For TaO2F (P4_2/mmc), the pressure is sought at which the mean nearest-neighbour distance equals 1.939 Å to within 0.001 Å. Each run uses PET-MAD-S 1.6 in UPET. The available settings are limited to 0, 1.5, 3, 4.5 and 6 GPa.

At 0 GPa, the first run yields 1.949 Å. The value so far is too high. Since pressure usually brings the atoms closer together, the next setting is 3 GPa, which gives 1.939 Å. The target is reached at 3 GPa, where the value is 1.939 Å. In total, two runs were made.